### Finding the strain along [0001] under uniaxial stress that gives In3NiPd (P3m1) the wanted volume per atom

To find out at which strain along [0001] under uniaxial stress the volume per atom of In3NiPd (P3m1) equals 18.57 Å³ within 0.01 Å³, a series of PET-OMAD-S runs was made in UPET 0.3.1. The available runs cover -1.5, -0.75, 0, +0.75 and +1.5 %, and nothing in between or beyond.

A first calculation at 0 % comes out at 18.54 Å³. The value so far is too low. Since stretching a crystal usually gives it more volume, the next setting to try is +0.75 %, which gives 18.59 Å³. The results for 0 % and +0.75 % bracket the target of 18.57 Å³, and there is no setting between them. Neither is within the tolerance, so the search stops without a match. The nearest result is 18.59 Å³, from +0.75 %. Connecting the two results by a straight line, the target is met at about +0.45 %.